The electron affinity of films with (11-20) faces that contain oxygen: a search for a given value

Which of 11 films with (11-20) faces that contain oxygen has an electron affinity of 3.2 eV, within 0.1 eV, is examined here with HSE06@PBE in GPAW 26.7.0, the electron affinity being calculated for one candidate at a time. Prior to these calculations, the structures were relaxed with PBEsol. The following table lists the candidates together with their band gap, taken from earlier calculations.

```
candidate        crystal structure                    film  band gap (eV)
CaHfO2F2(11-20)                R3m                   5.5 Å            6.2
CaSb2O6(11-20)               P-31m                   7.9 Å            3.4
NaYSO(11-20)                  P3m1                   4.2 Å            3.8
La2O3(11-20)                 P-3m1                   7.8 Å            4.1
ZnGeO3(11-20)                  R-3                   5.0 Å            3.8
LiTaO3(11-20)                  R3c                   7.7 Å            4.9
ZnCdO2(11-20)                    –  8 Å, Cd at the surface            2.1
SrBiSbO6(11-20)               P312                   5.4 Å            3.0
MgZn3O4(11-20)                P3m1                   6.5 Å            3.6
Y2O3(11-20)                  P-3m1                   5.5 Å            3.6
AlInO3(11-20)                  R3m                   8.1 Å            3.2
```

Among films with (11-20) faces that contain oxygen, a larger band gap has been found in earlier results to go mostly with a smaller electron affinity, and the selection was guided accordingly.

1. For ZnGeO3(11-20), the first crystal calculated, the electron affinity comes out as 4.7 eV.
2. To lower the result, a crystal with a larger band gap is selected: LiTaO3(11-20) (4.9 eV). Its calculation yields 3.2 eV.

This crystal meets the target within the tolerance and is thus the one being looked for.